The question is at which biaxial strain in its plane the electron affinity of ZnH2O2 (single layer) reaches 1.28 eV, within 0.01 eV. I answered it with PBE+D3 calculations in SIESTA 5.4.2. Runs are possible only at 0, +0.5, +1 and +2 %.

Starting at 0 % gives 1.15 eV. With the first run at the limit of the range giving a value that was too low, every remaining setting lies on one side of it. Next in line was +0.5 %, which gave 1.18 eV.

Drawing a straight line through the last two results puts the target near +2.17 %. I ran the nearest setting, +2 %, and got 1.28 eV. That is within the tolerance of the target, so the search ends here.